Selection from crystals that contain lead on the basis of band gap

The task is to find which of 12 crystals that contain lead has a band gap of 1.86 eV, to within 0.07 eV. The band gap is calculated for one candidate at a time with LDA (VWN) in FLEUR. Relaxed structures from PBE served as the starting point for these calculations. Known values of mean atomic mass for the candidates are as follows.

```
candidate,structure,mean atomic mass (u)
CaTi2PbO6,P4/mmm,43.90
MgPb2F6,P-3m1,61.41
SnPbSe2,R-3m,120.96
Li4In2SnPb,R-3m,72.91
HfPbS3,Pnma,96.37
SnPbTeS,Pmmn,121.39
Pb3Se2S,Immm,135.27
Mo6PbS8,R-3,69.29
PbTiO3,cubic perovskite,60.61
Ca4SnPbO8,P2/m,43.87
SnPb3S4,P4/mmm,108.57
Mg2PbSe3,P-3m1,82.12
```

Past results for crystals that contain lead suggest that a higher mean atomic mass mostly means a smaller band gap, and this is used to guide the search.

First candidate: Mo6PbS8, giving a band gap of 0.00 eV. Next comes Ca4SnPbO8, chosen for its lower mean atomic mass of 43.87 u because the last result was too low, and it yields 1.83 eV. The result lies within tolerance of the target of 1.86 eV, so the search closes with this crystal.